Task: find the strain along [010] under uniaxial stress that gave SnS (Pnma) a band gap of 1.14 eV, to within 0.01 eV. The calculations were done with r2SCAN in the unnamed code. Calculations were limited to the settings -2.25, -1.5, -0.75 and 0 %.

The search started with a run at -1.5 %, which gave 1.10 eV. Too low, but one run alone did not reveal which way to move. A run at -0.75 % followed and gave 1.14 eV. With the result inside the tolerance around the target of 1.14 eV, the search finished after two runs.